**Search for a target work function among films with (111) faces**

The aim is to find which of 12 films with (111) faces has a work function of 5.2 eV, within 0.1 eV. The work function is calculated for one candidate at a time with PBE in the unnamed code.

For each candidate, the mean nearest-neighbour distance has been determined in earlier calculations:

| candidate | crystal structure | film | mean nearest-neighbour distance (Å) |
|---|---|---|---|
| CoSi2(111) | fluorite | 9.3 Å | 2.31 |
| Tl2WCl6(111) | Fm-3m | 5.8 Å | 2.57 |
| In3Sn(111) | – | 9 Å, Sn at the surface | 3.13 |
| Ga2Fe3Ni3(111) | – | 8 Å, Ni at the surface | 2.50 |
| MnNi6Pt(111) | – | 8 Å, Mn at the surface | 2.52 |
| PdSe2(111) | Pa-3 | 11.0 Å | 2.53 |
| MnPt3(111) | Cu3Au type | 11.3 Å | 2.75 |
| Ti3Au(111) | Cu3Au type | 13.9 Å | 2.86 |
| Ta(111) | bcc | 10.5 Å | 2.75 |
| LiAl3(111) | Cu3Au type | 14.0 Å | 2.81 |
| Co(111) | fcc | 8.1 Å | 2.43 |
| Fe3Ge(111) | Cu3Au type | 10.5 Å | 2.53 |

Previous results for films with (111) faces show mean nearest-neighbour distance and work function varying in opposite directions in most cases, those with a larger mean nearest-neighbour distance having a smaller work function. This was used to direct the search.

Starting with MnNi6Pt(111), the calculated value is 4.9 eV.

Since the result is too low, Co(111) is chosen next for its smaller mean nearest-neighbour distance of 2.43 Å. Its calculated value is 5.0 eV.

This result is too low, so a crystal with a smaller mean nearest-neighbour distance is taken next: CoSi2(111), with 2.31 Å. It gives 5.2 eV.

This crystal is therefore the one sought.